## Search over strain along [110] under uniaxial stress for a chosen volume per atom of NbAlPb2O6 (Fm-3m)

Search over strain along [110] under uniaxial stress for NbAlPb2O6 (Fm-3m): the volume per atom should come to 12.15 Å³ within 0.01 Å³. Calculations: r2SCAN, VASP. Only the settings -1.2, 0, +1.2 and +2.4 % are open for runs.

Run 1 at 0 % yields 12.07 Å³. So far the result is too low. Because stretching a crystal usually gives it more volume, the search moves to +2.4 %. The result there is 12.21 Å³. From a linear estimate, the target lies at about +1.4 %. Running the nearest setting, +1.2 %: 12.14 Å³. That is near enough to 12.15 Å³, so the search ends after three runs.